# Setting the minimum optical phonon frequency of MoP (WC type) by biaxial strain in the (10-10) plane

The target is a minimum optical phonon frequency of 416.2 cm⁻¹ for MoP (WC type), within 1.0 cm⁻¹. To find the biaxial strain in the (10-10) plane that gives it, runs with PBE in the unnamed plane-wave code were made. Calculations can only be run at -3, -2, -1 and 0 %.

The search begins at 0 %, which gives 391.9 cm⁻¹. A value that is too low, from a first run at an extreme setting, leaves settings on one side only. Next in line was -2 %, which gave 410.1 cm⁻¹.

According to a straight line through the last two runs, about -2.7 % should meet the target. The run at -3 %, the closest setting, gives 416.6 cm⁻¹. Since the result falls within the tolerance of the target, the search ends.

In the table that follows, each run is given in the order in which it was performed.

| strain (%) | min. optical phonon at Γ (cm⁻¹) |
|---|---|
| 0 | 391.9 |
| -2 | 410.1 |
| -3 | 416.6 |